Adjustment of share of Be replaced by Mg toward a set electronic permittivity for BeTe (zinc blende)

The target was an electronic permittivity of 5.514 for BeTe (zinc blende), within 0.100, reached by varying the share of Be replaced by Mg. The calculations used PBEsol in VASP. Runs were possible only at 0, 25, 75 and 100 %.

The search started at 0 %, which gave 7.540. An initial value above the target, obtained at the limit of the range, left settings on only one side to try. Next was 25 %: 7.074. The value approached the target without reaching it, so 100 % was tried next. It returned 5.582. This was within the tolerance, and the search for 5.514 ended after three runs.